Using PBE in VASP, we look for the biaxial strain in the (001) plane at which TaNbP2 (Imm2) reaches a density of 8.74 g/cm³, allowing 0.02 g/cm³ either way. Only a fixed set of settings is available for runs, namely -2, -1, 0, +1 and +2 %.

At +2 %, the first calculation gives 8.57 g/cm³.

Running +1 % next gives 8.66 g/cm³. The choice of side comes from the fact that stretching a crystal usually lowers its density, and the value before it was too low.

From a straight line through the last two points, the target should be at roughly +0.1 %. At 0 %, the nearest setting, we get 8.75 g/cm³.

The target of 8.74 g/cm³ is met within the tolerance, and the search ends here.